## Candidates with a given volume per atom from crystals that contain tin

This section looks for a crystal among 11 crystals that contain tin whose volume per atom is 24.044 Å³, within 0.500 Å³. Candidates are calculated one after another with rev-vdW-DF2 in Quantum ESPRESSO 7.5. The following table lists the known mean atomic mass of each candidate.

| candidate | mean atomic mass (u) |
|---|---|
| GeSnO3 (R-3) | 47.87 |
| MoSnSe4 (P2/m) | 88.42 |
| CdGe2SnO5 (P3m1) | 50.71 |
| MgGe2SnSe5 (P3m1) | 75.90 |
| SnPbSbF (Amm2) | 116.67 |
| CdSnCl4 (C2/m) | 62.15 |
| CdSnF4 (R-3m) | 51.19 |
| Ge3SnCl8 (P-6m2) | 51.68 |
| Ge4SnSeS4 (R3m) | 61.64 |
| SnPb3Br8 (P-6m2) | 114.96 |
| WSn2Se3S3 (P3m1) | 83.82 |

Within crystals that contain tin, earlier results point to a larger volume per atom for those with a higher mean atomic mass, in most cases. This serves as a guide in the search. The first candidate is SnPbSbF, and its volume per atom comes out as 26.616 Å³. With the result too high, SnPb3Br8 follows, having a lower mean atomic mass of 114.96 u. It gives 38.136 Å³. The result for SnPb3Br8 moved away from the target, against the rule of thumb, so mean atomic mass is not all that counts. The search goes on. With the result too high, Ge4SnSeS4 follows, having a lower mean atomic mass of 61.64 u. It gives 21.702 Å³. By a linear estimate from the last two results, the target corresponds to a mean atomic mass of about 69.24 u. Among those left, MgGe2SnSe5 is nearest with 75.90 u. It gives 23.709 Å³. This crystal is the one that was looked for, found after four runs.